## Picking a crystal from the crystals that contain copper by its volume per atom

I am searching 10 crystals that contain copper for a volume per atom of 13.05 Å³, within 0.40 Å³, calculating one candidate at a time with r2SCAN in VASP 6.6.1.

The mean atomic mass is already known for every candidate and is listed below.

```
candidate       structure  mean atomic mass (u)
TaCu3SeS3             R3m                    68
NbCuO3                R3c                    41
AlCuGe       half-Heusler                    54
NiCu2Ag3Sn2           R3m                    93
CuScO2           P6_3/mmc                    35
VCu3Se3S              R3m                    64
LaCu2Si2           I4/mmm                    64
Al5CuW2            P4/mmm                    71
TiCu2Se3             Imm2                    69
Al2Ni3Cu3            Pmm2                    53
```

Previous results for crystals that contain copper link a higher mean atomic mass with a larger volume per atom in most cases, and I choose the next candidate with that in mind.

First run: TaCu3SeS3, with a volume per atom of 21.21 Å³.

The result is above the target, so I picked CuScO2, with a lower mean atomic mass of 35 u. Result: 12.83 Å³.

Good enough: this crystal meets the target, and it took two runs.